Target: a lattice parameter b of 3.99 Å ± 0.02 Å for RuO4 (C2/c). Setting varied: pressure. Method: rev-vdW-DF2 in VASP 6.6.1. Runs are available only at 0, 2, 4, 6 and 8 GPa.

Run 1 at 0 GPa: 4.39 Å. The current value is too high, and pressure usually shortens the lattice parameters. This points to 2 GPa as the next setting. It gives 4.22 Å. From the last two runs, a straight line places the target at roughly 4.7 GPa, so the nearest available setting, 4 GPa, is run next and gives 4.12 Å.

A straight line through the last two runs reaches the target at about 6.6 GPa. The nearest available setting, 6 GPa, gives 4.05 Å. A linear estimate from the last two runs puts the target near 7.7 GPa. The closest setting available is 8 GPa, and it yields 4.00 Å. The result matches the target of 3.99 Å within the tolerance, so the search stops after five runs.